A search over the pressure for a chosen band gap of ZnS (zinc blende)

Using rSCAN in GPAW, we seek the pressure for which the band gap of ZnS (zinc blende) comes to 2.87 eV, allowing a tolerance of 0.02 eV. Because the runs could be performed only at 0, 2.5, 5, 7.5 and 10 GPa, the search for the wanted value is restricted to these settings.

A first calculation at 0 GPa gives 2.72 eV. With the first run at a limit of the range and its value too low, the search could move in one direction only. It turned next to 5 GPa, and the result was 2.98 eV. Following a linear estimate of about 2.9 GPa from the last two runs, we take the closest available setting, 2.5 GPa, which gives 2.86 eV. This lies within the tolerance, so the search ends here.